The target is a change in volume per atom of 2.10 % ± 0.10 %. Among 10 cadmium-doped crystals, candidates are calculated one by one using HSE06 (unnamed code). From earlier calculations, the candidates have the following distances to the site's neighbours:

| candidate | crystal structure | defect | mean distance to neighbours (Å) |
|---|---|---|---|
| TiAl5Ru6 | Cmmm | Cd-doped, cell of 36 atoms | 2.658 |
| MgAl2O4 | Cmcm | Cd-doped, cell of 70 atoms | 2.143 |
| GaInTe2 | I4/mcm | Cd-doped, cell of 32 atoms | 3.488 |
| Ga3InP4 | Amm2 | Cd-doped, cell of 32 atoms | 2.500 |
| Y2ZnNiO6 | R-3 | Cd-doped, cell of 40 atoms | 2.221 |
| Ta2O5 | C2/c | Cd-doped, cell of 28 atoms | 2.263 |
| Ag2HgSnTe2Se2 | Fmm2 | Cd-doped, cell of 32 atoms | 2.781 |
| ZnCN2 | I-42d | Cd-doped, cell of 48 atoms | 2.214 |
| GaInCuAgSe4 | I-4 | Cd-doped, cell of 32 atoms | 2.657 |
| TaAlCo2 | Heusler | Cd-doped, cell of 32 atoms | 2.652 |

Candidates are ordered using a trend found earlier for cadmium-doped crystals, in which a larger distance to the site's neighbours mostly goes with a smaller change in volume per atom.

The first candidate, Cd-doped TiAl5Ru6, gives a change in volume per atom of 1.25 %. The last value lies below the target. Moving to a smaller distance to the site's neighbours, Cd-doped Ga3InP4 (2.500 Å) is calculated, and -0.19 % is obtained. Cd-doped Ga3InP4 departs from the assumed trend, so factors other than distance to the site's neighbours also contribute. The search continues. As the value fell short of the target, Cd-doped MgAl2O4, whose distance to the site's neighbours is smaller at 2.143 Å, was calculated next and gave 2.06 %. This is the crystal that was sought, and the search ends.